Among 12 crystals that contain antimony, one with an effective hole mass of 0.29 mₑ, within 0.01 mₑ, was sought. Candidates were calculated one after another with PBEsol, using VASP. Values of band gap from earlier calculations were available for all candidates and are given below.

| candidate | band gap (eV) |
|---|---|
| Al6Sb2As3P (Cm) | 1.01 |
| Al2Ga2SbAs3 (Fmm2) | 0.57 |
| B4SbAsP2 (Cm) | 0.48 |
| Al3In3SbAs3P2 (P31m) | 0.72 |
| TiNbSbO6 (P-1) | 2.29 |
| Al3GaSb3As (Pm) | 0.47 |
| Al2Ga4SbAs4P (C2) | 0.57 |
| B4Sb2AsP (Cm) | 0.57 |
| Al8SbAs7 (Pm) | 1.17 |
| Na2LiSb (P6_3mc) | 0.72 |
| Hf4CoIr3Sb4 (P-43m) | 1.21 |
| Li6BiSb (R-3m) | 0.52 |

Among crystals that contain antimony, a larger band gap had mostly gone with a larger effective hole mass in earlier results. The choice was guided by this.

The first candidate was Al3In3SbAs3P2, whose effective hole mass came out as 0.16 mₑ.

The value lay below the target, so Al6Sb2As3P, with a larger band gap (1.01 eV), followed. It gave 0.24 mₑ.

To raise the value, Al8SbAs7 was calculated next, its band gap being 1.17 eV and thus larger. The result was 0.29 mₑ.

This was the crystal sought, and the search ended after three runs.